## Which biaxial strain in the (001) plane brings ZrCrN2 (P4/mmm) to the desired mean nearest-neighbour distance

The question was at which biaxial strain in the (001) plane the mean nearest-neighbour distance of ZrCrN2 (P4/mmm) comes to 2.166 Å, within 0.001 Å. I answered it by calculations with PBEsol in VASP 6.6.1. As it stands, we can compute results at 0, +0.75, +1.5 and +2.25 % and at no other settings.

The first run, at +2.25 %, gave 2.161 Å. +1.5 % was tried next, because the first run, made at the end of the range of settings, gave a value that was too low and left candidates on one side only. It gave 2.166 Å. As this is within the tolerance, no further runs were needed. The search took two runs in total.